### Search over biaxial strain in its plane for a target mean nearest-neighbour distance in WSeS (single layer)

Calculations with PBE in GPAW determine at which biaxial strain in its plane the mean nearest-neighbour distance of WSeS (single layer) comes to 2.4590 Å within 0.0010 Å. The available settings are limited to -1, 0, +1 and +2 %.

Our starting point is 0 %, with a result of 2.4650 Å. So far the result is too high. From physics, stretching a crystal usually moves its atoms apart. This points to -1 %, and the run gives 2.4585 Å. This value is within the tolerance, which ends the search. Interpolating between the runs, we estimate that exactly 2.4590 Å is reached at about -0.92 %.